A search among elemental crystals for a given Drude plasma energy

Among 11 elemental crystals, a crystal is sought whose Drude plasma energy lies within 0.20 eV of 8.63 eV. The Drude plasma energy is obtained candidate by candidate from PBEsol calculations in the unnamed plane-wave code.

Earlier calculations provide the Fermi velocity for every candidate, as set out in the following table.

```
candidate	mean Fermi velocity (×10⁵ m/s)
Au (P6_3/mmc)	12.88
Sc (R-3m)	2.05
Ca (bcc)	3.02
W (P6/mmm)	3.80
Hf (bcc)	4.11
Rb (I4/mmm)	7.32
Os (hcp)	7.99
Sn (bcc)	14.94
Li (hcp)	7.63
Y (bcc)	2.73
Au (I4/mmm)	13.43
```

For elemental crystals, a higher Fermi velocity has mostly been accompanied by a higher Drude plasma energy in earlier results. This relation is used to direct the search.

The search started from Ca, for which the calculated Drude plasma energy is 3.23 eV. Because the result is too low, a candidate with a higher Fermi velocity followed, namely Au (P6_3/mmc) with 12.88 ×10⁵ m/s. The calculated value is 8.67 eV. This crystal is therefore the one sought, and the search is concluded after two runs.